Among 10 crystals of space group I4/mmm that contain osmium, the one with a density of 15.77 g/cm³, within 0.40 g/cm³, was sought. The density was calculated for one candidate at a time at the PBE level with VASP. The mean atomic mass of each candidate, which is already known, is listed in the following table.

```
candidate  mean atomic mass (u)
CdOs2                       164
ScOs3                       154
AlOs2As2                    111
Os3Bi                       195
AgOs2                       163
Be4Os                        45
CaOs3                       153
Sr3Os                       113
Al2Os                        81
Al3Os                        68
```

The choice of the next candidate was based on earlier results for crystals of space group I4/mmm that contain osmium, according to which a higher mean atomic mass is mostly accompanied by a higher density.

For CdOs2, the first candidate, the density was calculated as 16.73 g/cm³. A crystal with a lower mean atomic mass was required, since the result was too high. For ScOs3, with 154 u, the calculation yielded 16.56 g/cm³. A straight line through the last two results put the target at a mean atomic mass of about 108 u. Of the candidates left, AlOs2As2 came nearest, at 111 u, and gave 10.84 g/cm³. According to a linear estimate, the target corresponded to a mean atomic mass of about 148 u. The next candidate was CaOs3 (153 u), which gave 15.63 g/cm³. Agreement within the tolerance was thereby obtained, and the search among the crystals was ended after four runs.